Matching a wanted effective hole mass among crystals that contain mercury

The question is which of 16 crystals that contain mercury has an effective hole mass of 0.09 mₑ, within 0.02 mₑ. The effective hole mass is calculated with r2SCAN in VASP, for one candidate at a time.

For each candidate, the minimum direct gap is already known from earlier calculations. The following table gives these values.

```json
[
  {"candidate": "KHgS", "structure": "C2/m", "minimum direct gap (eV)": 1.4},
  {"candidate": "In2HgS4", "structure": "I-4", "minimum direct gap (eV)": 1.6},
  {"candidate": "Zn2BeHg3Te6", "structure": "Cm", "minimum direct gap (eV)": 0.5},
  {"candidate": "Mg2Cd3Hg3Se8", "structure": "P222", "minimum direct gap (eV)": 0.8},
  {"candidate": "ZnCd2Hg2Te5", "structure": "R3m", "minimum direct gap (eV)": 0.4},
  {"candidate": "CaCdHg6S8", "structure": "P-42m", "minimum direct gap (eV)": 0.5},
  {"candidate": "Zn2BeHg3Se6", "structure": "Cm", "minimum direct gap (eV)": 0.4},
  {"candidate": "MgHgS2", "structure": "P-4m2", "minimum direct gap (eV)": 1.5},
  {"candidate": "MgZn2HgTe4", "structure": "P-4m2", "minimum direct gap (eV)": 1.2},
  {"candidate": "In2HgSe4", "structure": "I-4", "minimum direct gap (eV)": 1.0},
  {"candidate": "Zn7HgTe8", "structure": "Pm", "minimum direct gap (eV)": 1.3},
  {"candidate": "CdHgS2", "structure": "R3m", "minimum direct gap (eV)": 0.5},
  {"candidate": "Cd3HgTe4", "structure": "R3m", "minimum direct gap (eV)": 0.5},
  {"candidate": "Al2Hg3S6", "structure": "R3", "minimum direct gap (eV)": 1.5},
  {"candidate": "Cu2HgSiTe4", "structure": "Pmn2_1", "minimum direct gap (eV)": 0.4},
  {"candidate": "Mg4Hg2Te4SeS", "structure": "C2", "minimum direct gap (eV)": 1.4}
]
```

Among crystals that contain mercury, the minimum direct gap and the effective hole mass mostly rise together. So a larger minimum direct gap points to a larger effective hole mass. This guides the next choice.

First, Cd3HgTe4 is calculated. The result is 0.13 mₑ.

This is too high. So the next candidate should have a smaller minimum direct gap. It is ZnCd2Hg2Te5, with a minimum direct gap of 0.4 eV. It gives 0.09 mₑ.

This is the crystal that was looked for. The search ends here.